To find which of 10 crystals of space group C2/m reaches a band gap of 0.57 eV within 0.10 eV, the band gap is calculated for one candidate after another with LDA in Elk 10.4.9. The crystal structures had been relaxed beforehand with PBE+D3(BJ).

The following table gives the known mean atomic mass of every candidate.

```json
[
  {"candidate": "GeSeS", "mean atomic mass (u)": 61.2},
  {"candidate": "SnSeS", "mean atomic mass (u)": 76.6},
  {"candidate": "VCl2", "mean atomic mass (u)": 40.6},
  {"candidate": "Pt3Se4S2", "mean atomic mass (u)": 107.2},
  {"candidate": "InS", "mean atomic mass (u)": 73.4},
  {"candidate": "LiAsI4", "mean atomic mass (u)": 98.2},
  {"candidate": "InTe", "mean atomic mass (u)": 121.2},
  {"candidate": "ZnCdCl4", "mean atomic mass (u)": 53.3},
  {"candidate": "MgCdCl4", "mean atomic mass (u)": 46.4},
  {"candidate": "TaTe2", "mean atomic mass (u)": 145.4}
]
```

The choice follows a trend seen in earlier results for crystals of space group C2/m: where the mean atomic mass is higher, the band gap is mostly smaller.

The search starts with ZnCdCl4, which gives 3.33 eV. The result exceeds the target. Next is a crystal with a higher mean atomic mass, InTe (121.2 u), which gives 0.00 eV. A straight line through the last two results puts the target at a mean atomic mass of about 109.6 u. Of the remaining candidates, Pt3Se4S2 comes nearest, with 107.2 u. It gives 0.00 eV. Since the value is below the target, a candidate with a lower mean atomic mass follows: SnSeS, at 76.6 u. Result: 0.55 eV. This is the crystal sought, and the search ends.